**A search among crystals that contain titanium for a prescribed mean nearest-neighbour distance**

The target is a mean nearest-neighbour distance of 2.447 Å, within 0.020 Å, among 11 crystals that contain titanium. The mean nearest-neighbour distance is obtained for one candidate at a time from MACE-MPA-0 calculations in MACE.

Prior to the search, the mean atomic mass of each candidate is known. These values are given below.

| candidate | mean atomic mass (u) |
|---|---|
| HfTi2NiSi4 (Pm) | 56 |
| HfTiCr2N4 (P2/m) | 48 |
| K2TiO3 (Immm) | 29 |
| Ti2InFe4As (R-3m) | 64 |
| Ti2Pt2SnPb (P-4m2) | 135 |
| TiSiO4 (Cmmm) | 23 |
| TiMoGe (I4/mmm) | 72 |
| SrTi2PbO6 (P4mm) | 49 |
| ZrTi2Pb3O9 (P-3m1) | 64 |
| TiTa2NbN4 (P2/m) | 70 |
| Hf3TiO8 (Pmm2) | 59 |

For crystals that contain titanium, earlier results indicate that the mean nearest-neighbour distance is mostly larger where the mean atomic mass is higher. The choice of the next candidate follows this.

The search begins with K2TiO3, which gives 2.198 Å. As the value falls short of the target, the next candidate is chosen with a higher mean atomic mass. This is HfTi2NiSi4 (56 u), which yields 2.437 Å. This identifies the crystal sought, after two runs.